**The band gap of Ga2SeS (single layer) as a function of strain along a shortest lattice vector under uniaxial stress**

For Ga2SeS (single layer), we seek the strain along a shortest lattice vector under uniaxial stress giving a band gap of 2.12 eV, with a tolerance of 0.01 eV, from revTPSS calculations carried out in VASP 6.6.1. All structures used here were relaxed beforehand with PBE. Calculations are available only at -1, 0, +1 and +2 %.

We begin at +2 %, which gives 2.03 eV. Because the first run, at the end of the range, produced a value below the target, the search continued on the only side left. The run at 0 % gave 2.21 eV.

Drawing a straight line through the last two results gives about +1.0 % for the target. At +1 %, the nearest setting available, the result is 2.12 eV. The result meets the target of 2.12 eV within the tolerance, ending the search after three runs.